### Finding the biaxial strain in the (001) plane that gives CdSe (zinc blende) a chosen mean nearest-neighbour distance

The question here is which biaxial strain in the (001) plane sets the mean nearest-neighbour distance of CdSe (zinc blende) to 2.6629 Å, within 0.0007 Å, and we answer it with vdW-DF-cx calculations in SIESTA 5.4.2. Only the settings 0, +0.8, +1.6 and +2.4 % are open to calculation.

We start at 0 % and obtain 2.6547 Å.

The current result is too low. It is known that stretching a crystal usually moves its atoms apart. The search accordingly steps to +1.6 %, where the value becomes 2.6611 Å.

A straight line through the last two runs reaches the target at about +2.05 %. The nearest available setting is +2.4 %, and it gives 2.6646 Å.

Since +1.6 % and +2.4 % are adjacent settings whose results lie on either side of 2.6629 Å, and neither lies within the tolerance, the search stops here. It reports +2.4 % as the closest, with 2.6646 Å, and estimates from a straight line that the target corresponds to about +2.01 %.